### The estimated Vickers hardness of crystals that contain phosphorus: selecting a candidate with a desired value

To find a crystal with an estimated Vickers hardness of 15.65 GPa, within 0.40 GPa, among 11 crystals that contain phosphorus, the candidates are calculated successively with PBEsol in Quantum ESPRESSO 7.5. The bulk modulus of each candidate is known from earlier calculations and is listed below.

| candidate | bulk modulus (GPa) |
|---|---|
| Ga2InSb2P (I-4m2) | 56 |
| GaB2P3 (Imm2) | 133 |
| AlIn3P4 (P-43m) | 72 |
| InB3P4 (P-4m2) | 130 |
| GaB2P3 (I-4m2) | 132 |
| Al5As4P (R3m) | 75 |
| In3BP4 (P-43m) | 82 |
| AlIn3P4 (P-4m2) | 72 |
| AlInAsP (P3m1) | 69 |
| GaIn2P3 (I-4m2) | 71 |
| AlGa2InAsP3 (Pm) | 76 |

Earlier results for crystals that contain phosphorus show that those with a higher bulk modulus mostly have a higher estimated Vickers hardness, and this guides the choice of candidates.

For AlGa2InAsP3, the first candidate, the calculation yields 6.36 GPa.

The result lies below the target. A candidate with a higher bulk modulus is therefore selected, namely GaB2P3 (I-4m2), at 132 GPa, and its calculation yields 15.19 GPa.

This result is too low, so a crystal with a higher bulk modulus is taken next: GaB2P3 (Imm2), with a bulk modulus of 133 GPa. It gives 15.72 GPa.

The result matches the target of 15.65 GPa, so this crystal is the one sought.